The question was at which share of Sr replaced by Ba the volume per atom of Sr2ZrO4 (I4/mmm) reaches 15.920 Å³, within 0.080 Å³. We answered it with SevenNet-0 calculations in SevenNet. The possible settings were 0, 25, 50, 75 and 100 %, and runs were restricted to these.

The search began at 75 %. The result was 17.146 Å³. Because the value was too high and one run gave no direction, we made a second run at 100 %. It came out at 17.548 Å³. Wrong direction. We switched to the other side with a run at 50 %, which gave 16.760 Å³. The last step went the right way but not far enough, so the next run was at 25 %, further on. It gave 16.364 Å³. The direction was right, but the step fell short. We went further, to 0 %, and got 15.975 Å³. It lay within the tolerance, and the search stopped there.